TiIrO4 (Pmmm): finding the strain along [010] under uniaxial stress that gives a chosen density

For TiIrO4 (Pmmm) I wanted the strain along [010] under uniaxial stress at which the density reaches 7.768 g/cm³, within 0.008 g/cm³. I searched for it with PBE calculations in SIESTA 5.4.2. The settings are limited to -1, 0, +1 and +2 %, so any run has to use one of them.

The search began at +1 %, with a result of 7.719 g/cm³. At this point the result was too low. It is known that stretching a crystal usually lowers its density, and that told me which side to search on. The next setting was -1 %, with a result of 7.827 g/cm³. The last two runs put the target at about +0.1 % on a straight line. At 0 %, the nearest available setting, I got 7.773 g/cm³. So 0 % is the setting I was looking for: it gives 7.773 g/cm³. The search ended after three runs.

All runs mentioned so far are listed below in the order in which they were run.

| strain (%) | density (g/cm³) |
|---|---|
| 1 | 7.719 |
| -1 | 7.827 |
| 0 | 7.773 |